Which of 12 crystals that contain lutetium has a maximum zone-centre phonon frequency without LO shift of 90 cm⁻¹ within 20 cm⁻¹? Candidates calculated in turn with PET-OMat-S using UPET.

Volume per atom for each candidate, from earlier calculations:

\begin{tabular}{lrr}
\hline
candidate & structure & volume per atom (Å³) \\
\hline
LuPt5 & P6/mmm & 18.16 \\
LuBi & rock salt & 30.44 \\
Sr2LuIn & Heusler & 35.73 \\
LuCo5 & P6/mmm & 13.36 \\
LaLuAl2O6 & I-42m & 10.59 \\
LuPd3 & Cu3Au type & 16.93 \\
Lu2Fe3Ru3Si4 & P2/m & 14.81 \\
NaLuS2 & R-3m & 21.95 \\
Lu2Pd2Si & P4/mbm & 19.61 \\
LuCuIN & P3m1 & 20.15 \\
LuCo2GeSn & I4mm & 17.31 \\
LuFeNiO4 & R3m & 12.30 \\
\hline
\end{tabular}

Earlier results for crystals that contain lutetium show that a larger volume per atom mostly goes with a lower maximum zone-centre phonon frequency without LO shift. This guides the choice of candidates here.

The first candidate, LuCuIN, gives 556 cm⁻¹.

Too high, so the search moves to a larger volume per atom. Sr2LuIn, with 35.73 Å³, gives 110 cm⁻¹.

That meets the target of 90 cm⁻¹, so this crystal is the one looked for. Stopped after two runs.